**Adjusting the biaxial strain in the (11-20) plane to reach a wanted volume per atom in GaInAsN (P3m1)**

Problem: at which biaxial strain in the (11-20) plane does the volume per atom of GaInAsN (P3m1) reach 19.741 Å³, within 0.020 Å³? We answer this with calculations using MACE-MPA-0 in MACE. Runs are possible only at the settings -1, -0.5, 0, +0.5 and +1 %.

We begin at -1 %. The result is 19.291 Å³. Physics helps here: stretching a crystal usually gives it more volume. The current value is too low. So we move to -0.5 %. Its result is 19.407 Å³. The linear estimate is +0.94 %. Of the available settings, +1 % is nearest. It yields 19.754 Å³. This is within the tolerance. The search ends here.

The table that follows repeats each run described above. The runs are given in the order in which they were made.

| strain (%) | volume per atom (Å³) |
|---|---|
| -1 | 19.291 |
| -0.5 | 19.407 |
| 1 | 19.754 |